Calculations with LDA, run in SIESTA, are used here to find the strain along [111] under uniaxial stress that brings the density of InP (zinc blende) to 4.81 g/cm³ within 0.01 g/cm³. Here the choice is restricted: a run can be set up at -2, -1, 0, +1 and +2 %, but nowhere else.

At 0 %, the starting point, the result is 4.83 g/cm³.

The result so far is too high, and physics points the way: stretching a crystal usually lowers its density. Moving accordingly to +2 % gives 4.78 g/cm³.

By a linear estimate from the last two runs, the target lies near +0.8 %. The run at +1 %, the nearest setting available, gives 4.81 g/cm³.

Close enough: the search is complete.